Which of 10 crystals that contain arsenic has a Debye temperature of 239 K, within 9 K? Debye temperature is calculated one candidate at a time with MACE-MPA-0 in MACE 0.3.16.

Candidates and their known mean atomic mass:

| candidate | structure | mean atomic mass (u) |
|---|---|---|
| TaBe2SbAs4 | Pmm2 | 78 |
| Nb2SiAs | P6_3/mmc | 72 |
| MgCdGe2As4 | I-4 | 73 |
| Ga5SbAs2N2 | P1 | 65 |
| ScAsO4 | I4_1/amd | 31 |
| Cs4Si2As3P | Cm | 84 |
| Ba2NbAsO6 | P4/mmm | 54 |
| TiAs | rock salt | 61 |
| GaIn2AsP2 | I-4m2 | 73 |
| ZnSnAsP | R3m | 72 |

For crystals that contain arsenic, earlier results link a higher mean atomic mass mostly to a lower Debye temperature, which guides the next choice.

1. Beginning with Ba2NbAsO6, the result is 434 K.
2. The result is too high, so TaBe2SbAs4 follows, its mean atomic mass higher at 78 u. Result 222 K.
3. That is too low, so the next candidate has a lower mean atomic mass: MgCdGe2As4, with 73 u. It gives 232 K.

This crystal lies within tolerance of the target, and the search is complete.